## Rb2MnSe2 (Ibam): finding the biaxial strain in the (100) plane that gives a chosen density

I looked for the biaxial strain in the (100) plane at which the density of Rb2MnSe2 (Ibam) hits 3.62 g/cm³ (tolerance 0.01 g/cm³), using PET-OMat-S in UPET 0.3.1. Runs are only available at -1.2, 0, +1.2 and +2.4 %.

Starting at -1.2 %: 3.77 g/cm³. Stretching a crystal usually lowers its density. With the current value too high, that points to 0 %, and the run there gives 3.72 g/cm³. A straight line through the last two runs reaches the target at about +2.4 %. The nearest available setting is +2.4 %, which gives 3.62 g/cm³. That meets the target of 3.62 g/cm³ within the tolerance, so no further runs are needed.